**Finding the share of Ni replaced by Pd that gives Ni4Ir4Si5Ge3 (Pm) a wanted volume per atom**

We want the volume per atom of Ni4Ir4Si5Ge3 (Pm) to be 13.93 Å³, within 0.07 Å³, and vary the share of Ni replaced by Pd to get there. The calculations use r2SCAN in the unnamed plane-wave code. Possible runs are restricted to the settings 0, 25, 50, 75 and 100 %.

We start at 75 % and obtain 14.69 Å³.

This is too high, and one run does not show which way to go, so a second run is made at 100 %. It gives 15.02 Å³.

Drawing a straight line through the last two points puts the target near 17 %. We run at 25 %, the closest setting, and get 14.08 Å³.

Not far enough yet. The next setting, 0 %, lies further in the same direction and gives 13.72 Å³.

Settings 0 % and 25 % are neighbours, and their results bracket 13.93 Å³. Neither is close enough. The nearest result comes from 25 % (14.08 Å³). Linear interpolation puts the target near 15 %.

All runs from this search are collected below in the order they were carried out.

| share replaced (%) | volume per atom (Å³) |
|---|---|
| 75 | 14.69 |
| 100 | 15.02 |
| 25 | 14.08 |
| 0 | 13.72 |